## Tuning the density of ZnS (wurtzite) through the biaxial strain in the (10-10) plane

Our task concerns ZnS (wurtzite). We look for the biaxial strain in the (10-10) plane at which its density is 4.039 g/cm³, within 0.008 g/cm³. The calculations use Stillinger-Weber and run in LAMMPS. Keep in mind that only a few settings are available. They are -1, 0, +1 and +2 %.

We begin at 0 %. The first run gives 4.096 g/cm³.

The current value is too high. Here the physics helps, since stretching a crystal usually lowers its density. The next setting is therefore +2 %. It gives 4.022 g/cm³.

Runs at 0 % and +2 % enclose the target. The next setting, +1 %, sits between them. It yields 4.060 g/cm³.

No setting hits the target this time. The neighbours +1 % and +2 % give results on either side of 4.039 g/cm³. Neither is within the tolerance. The nearer one is +2 %, at 4.022 g/cm³. If we join the two results with a straight line, it reaches the target at about +1.6 %.